Biaxial strain in the (0001) plane as a control on the density of VWMo2Se8 (P-6m2)

Using PBE+D3(BJ) in VASP, we look for the biaxial strain in the (0001) plane that brings the density of VWMo2Se8 (P-6m2) to 7.31 g/cm³, within 0.01 g/cm³. We restrict the search to 0, +0.5, +1 and +1.5 %, since these are the only settings at which a run is possible.

Our first setting is 0 %. It gives 7.46 g/cm³. So far the result is too high. We know that stretching a crystal usually lowers its density. This points us to +1 %, and the run there gives 7.34 g/cm³.

The value approaches the target but does not reach it. At +1.5 %, further along, we get 7.29 g/cm³. We find no setting within the tolerance. The results for +1 % and +1.5 % enclose the target, 7.31 g/cm³, and +1.5 % lies closest at 7.29 g/cm³. Drawing a straight line between the two, we estimate the target at about +1.30 %.